## Maximum zone-centre phonon frequency without LO shift search among crystals that contain titanium

Goal: a maximum zone-centre phonon frequency without LO shift of 889 cm⁻¹, within 20 cm⁻¹, among 10 crystals that contain titanium. Method PBEsol, program unnamed, one crystal per run.

Earlier calculations give the following mean nearest-neighbour distance for the candidates.

```
candidate   structure  mean nearest-neighbour distance (Å)
Ti3Cu2W        P4/mmm                                 2.65
Ti3N2O3          Cmcm                                 1.95
SrCaTiPbO6        I-4                                 2.08
Ti2N         I4_1/amd                                 2.03
Ti2AlIr        P4/mmm                                 2.69
Ti2NbCN2         P3m1                                 2.12
TiNbAl2        I4/mmm                                 2.79
Ti2AlMo        P4/mmm                                 2.71
TiPb2O6          C222                                 1.91
Ti3Al2RuN2       P3m1                                 2.23
```

Among crystals that contain titanium, those with a larger mean nearest-neighbour distance have mostly had a lower maximum zone-centre phonon frequency without LO shift in earlier results, so the search uses mean nearest-neighbour distance as a guide.

Began with Ti3Cu2W, which gives 272 cm⁻¹. To bring the result up, TiPb2O6 is calculated next, with a smaller mean nearest-neighbour distance of 1.91 Å. It gives 881 cm⁻¹. This crystal fits. No further candidates checked.